Target: density of 6.85 g/cm³ for MgPb2TeSe2 (Imm2), within 0.02 g/cm³. Setting to vary: biaxial strain in the (010) plane. Calculations with MACE-MPA-0 in MACE 0.3.16. We can compute at -1.5, -0.75, 0, +0.75 and +1.5 % and at no other settings.

First calculation at +0.75 % gives 6.81 g/cm³. Value too low at this point. Stretching a crystal usually lowers its density, so we try 0 % next. The run gives 6.90 g/cm³. The search ends here. The results for 0 % and +0.75 % bracket 6.85 g/cm³, but both miss the tolerance. +0.75 % comes closest with 6.81 g/cm³. A line through the two results hits 6.85 g/cm³ near +0.42 %.